Which of 11 crystals of space group Pmm2 that contain oxygen has a maximum zone-centre phonon frequency without LO shift of 761 cm⁻¹, to within 9 cm⁻¹? The maximum zone-centre phonon frequency without LO shift is obtained candidate by candidate from SevenNet-l3i5+D3(BJ) calculations in SevenNet 0.13.0. The mean atomic mass of each candidate is already known and is listed below.

| candidate | mean atomic mass (u) |
|---|---|
| SrHf2PbO6 | 74.8 |
| ZnSnO2 | 54.0 |
| BaSrZr2O6 | 50.3 |
| MgSn3O4 | 55.6 |
| Sr2HfTiO6 | 49.8 |
| HfTiPb2O6 | 73.7 |
| MgSn5O6 | 59.5 |
| NaZr2AlO6 | 32.8 |
| ZrSnPb2O6 | 72.0 |
| ZnSn3O4 | 60.7 |
| Mg2TiSnO6 | 31.1 |

Among crystals of space group Pmm2 that contain oxygen, a higher mean atomic mass has in earlier results mostly gone together with a lower maximum zone-centre phonon frequency without LO shift, and the selection follows this relation.

ZnSnO2 is taken first and gives 585 cm⁻¹.

A result below the target calls for a crystal with a lower mean atomic mass. The next candidate, Mg2TiSnO6 (31.1 u), gives 814 cm⁻¹.

By a linear estimate, the target corresponds to a mean atomic mass of about 36.4 u. NaZr2AlO6, whose mean atomic mass of 32.8 u is nearest among the remaining candidates, yields 758 cm⁻¹.

The result matches the target of 761 cm⁻¹ within the tolerance, so this is the crystal that was looked for.